**The strain along [010] under uniaxial stress at which Mn2Fe3 (Fmmm) reaches a target transverse strain**

The aim was to find the strain along [010] under uniaxial stress that brings the transverse strain of Mn2Fe3 (Fmmm) to -0.690 %, within 0.070 %. The calculations used PBEsol in the unnamed plane-wave code. The accessible settings are restricted to -2.4, -1.2, +1.2 and +2.4 %.

At +1.2 %, the first calculation gave -0.342 %. So far the result is too high. It is known that a crystal that is stretched in one direction usually shrinks across it. The search therefore moves to +2.4 %. There the value is -0.643 %. This meets the tolerance. In total, the search required two runs.